**A search over the share of Si replaced by Ge for a chosen mean nearest-neighbour distance of Si3N4 (I-43d)**

The question here is which share of Si replaced by Ge brings the mean nearest-neighbour distance of Si3N4 (I-43d) to 1.771 Å within 0.005 Å, and we address it with PBEsol in the unnamed plane-wave code. Only the settings 0, 16.7, 66.7, 83.3 and 100 % were available for the calculations, and any answer must be drawn from them.

At 83.3 %, the initial run gives 1.807 Å.

The result lies above the target, and with only one run the direction is unknown, so a second run follows at 66.7 %, giving 1.773 Å.

The value is therefore acceptable, and the search concludes after two runs in total.